### Finding a target density of states near the Fermi level among crystals that contain ruthenium

The task is to find a crystal with a density of states near the Fermi level of 0.288 states/eV per atom, within 0.030 states/eV per atom. There are 10 crystals that contain ruthenium to choose from. We calculate them one by one with BLYP in Quantum ESPRESSO. We did not relax the structures again. They had been relaxed with r2SCAN before.

The known values of the mean atomic mass are these:

<table>
<tr><th>candidate</th><th>mean atomic mass (u)</th></tr>
<tr><td>PdPt2RuSi4 (Pm)</td><td>88.75</td></tr>
<tr><td>TiNi3Ru3Mo (P4mm)</td><td>77.89</td></tr>
<tr><td>Al4Co2AgRu (I4/mmm)</td><td>54.34</td></tr>
<tr><td>Pd5RuGe3 (Amm2)</td><td>94.56</td></tr>
<tr><td>TiIr3Ru3Mo (P4mm)</td><td>127.96</td></tr>
<tr><td>TiCo3Ru3Mo (P4mm)</td><td>77.98</td></tr>
<tr><td>RuB2 (Pmmn)</td><td>40.90</td></tr>
<tr><td>FeRuBi2O6 (Cm)</td><td>67.09</td></tr>
<tr><td>Al4Co2RhRu (I4/mmm)</td><td>53.72</td></tr>
<tr><td>Ta2NbRu4W (P4mm)</td><td>130.37</td></tr>
</table>

We choose the next candidate with a rule from earlier results. For crystals that contain ruthenium, the density of states near the Fermi level is mostly higher when the mean atomic mass is higher.

1. Our first choice is FeRuBi2O6. The calculated density of states near the Fermi level is 0.536 states/eV per atom.
2. This lies above the target. So we move to a lower mean atomic mass. Al4Co2RhRu has 53.72 u and gives 0.282 states/eV per atom.

This crystal meets the target of 0.288 states/eV per atom. The search ends after two runs.